Here the question was which of 12 crystals that contain titanium reaches a longitudinal speed of sound of 7.6 km/s, to within 0.2 km/s. The candidates were done one after another with PBEsol in the unnamed code.

The table below lists the volume per atom for each candidate, as known from earlier calculations.

```
candidate	volume per atom (Å³)
TiO2 (Pbcn)	10.138
TiAl10W (P312)	15.534
Ti2Ta3 (I4/mmm)	17.090
Ti2Pd3MoGe3 (Amm2)	15.116
TiTaNbC3 (I4mm)	10.656
TiO2 (P2_1/c)	9.538
KTiS2 (P-3m1)	19.905
ZrTiPb2O6 (Cm)	13.590
TiTaAlRu (P4mm)	15.630
TiPtRuSi2 (I-4m2)	14.925
TiNb2 (CdI2 type)	17.146
TiV2N (P4/nmm)	11.381
```

Among crystals that contain titanium, a larger volume per atom has mostly gone with a lower longitudinal speed of sound in earlier results. I used that to guide the choice.

Starting with TiAl10W, the calculated longitudinal speed of sound is 6.8 km/s. Since the value falls short, the next candidate is ZrTiPb2O6, whose volume per atom of 13.590 Å³ is smaller. The result is 4.5 km/s. The result for ZrTiPb2O6 moved away from the target, against the rule of thumb, so the volume per atom is not all that counts. The search goes on. Since the value falls short, the next candidate is TiO2 (P2_1/c), whose volume per atom of 9.538 Å³ is smaller. The result is 8.5 km/s. A linear estimate from the last two runs gives a volume per atom of roughly 10.450 Å³. The nearest crystal still available is TiTaNbC3 (10.656 Å³), with a result of 8.1 km/s. The last two results, joined by a straight line, reach the target at a volume per atom near 12.053 Å³. TiV2N is the nearest remaining candidate, at 11.381 Å³, and comes out at 7.6 km/s. This is close enough to the target of 7.6 km/s, so the search ends here, after five runs.